Matching a prescribed effective electron mass within crystals that contain antimony

Which of 12 crystals that contain antimony has an effective electron mass of 0.607 mₑ, to within 0.030 mₑ? The effective electron mass is obtained candidate by candidate from PBEsol calculations in CP2K 2026.2. Each candidate's band gap has been determined in earlier calculations. The values are as follows.

| candidate | structure | band gap (eV) |
|---|---|---|
| Al3SbAs2 | P3m1 | 0.5 |
| BaMg2Sb2 | P-3m1 | 0.7 |
| Al4Sb2AsP | Cm | 0.8 |
| Pb2SbCl | P3m1 | 0.3 |
| BiSbAs2O10 | P-1 | 1.0 |
| V2BiSbO8 | P422 | 0.9 |
| BaSr2CaSb2O | I4mm | 0.8 |
| Al4InSb5 | R3m | 0.7 |
| Ca2BiSbO6 | C2/m | 2.1 |
| AuSbO2 | P3m1 | 1.1 |
| Al2GaInSbAs3 | Amm2 | 0.3 |
| VFeSb | half-Heusler | 0.3 |

Earlier results for crystals that contain antimony show that those with a larger band gap mostly have a larger effective electron mass. This trend guides the choice of candidates.

1. For the first candidate, BaMg2Sb2, the calculation gives 0.302 mₑ.
2. As the result falls short of the target, the next candidate has a larger band gap. This is AuSbO2, at 1.1 eV, which gives 0.720 mₑ.
3. By a linear estimate, the target corresponds to a band gap of about 1.0 eV. BiSbAs2O10, whose band gap of 1.0 eV is nearest among the remaining candidates, yields 0.605 mₑ.

With its result inside the tolerance, this crystal is the one sought, and no further candidates are examined.